Here we have 11 crystals of space group Pnma. We want one whose volume per atom is 17.09 Å³, give or take 0.60 Å³. The runs use PBE in VASP 6.6.1, one candidate at a time.

Each candidate's mean atomic mass is known in advance. It is listed below.

```
candidate  mean atomic mass (u)
Hf3FeSi3                  96.51
CdAl2O4                   32.91
BaNiBi                   135.00
LaFeBi                   134.58
TbMnSi2                   67.51
TbCo2Ge                   87.36
MnNi3Ge2                  62.71
Nd3CoGe2                 106.15
HoMnSi                    82.65
SmGaCo                    93.01
Cr2CoB2                   36.91
```

We choose the next candidate with a rule from earlier results. For crystals of space group Pnma, the volume per atom is mostly larger when the mean atomic mass is higher.

The first candidate is HoMnSi. Its volume per atom comes out as 18.15 Å³.

The result is too high. A crystal with a lower mean atomic mass should help. We choose TbMnSi2, at 67.51 u, and get 16.75 Å³.

It is within the tolerance, so the search ends with this crystal.